Finding the strain along [001] under uniaxial stress that gives MgZnO2 (Pmmn) a chosen minimum direct gap

We want to find the strain along [001] under uniaxial stress at which MgZnO2 (Pmmn) has a minimum direct gap of 2.906 eV, give or take 0.006 eV. To get there we run r2SCAN+rVV10 calculations in VASP 6.6.1. We took the structures as relaxed with r2SCAN and did not relax them again. The list of possible settings is short: 0, +1.2, +2.4 and +3.6 %. Nothing outside that list can be run.

First we try +2.4 %. The result is 2.824 eV. The value is below the target, and one point doesn't show us the direction. A second run at +3.6 % gives 2.776 eV. Putting a straight line through the last two results puts the target at roughly +0.3 %. The closest setting is 0 %, and there we get 2.905 eV. That falls within the tolerance, so we are done.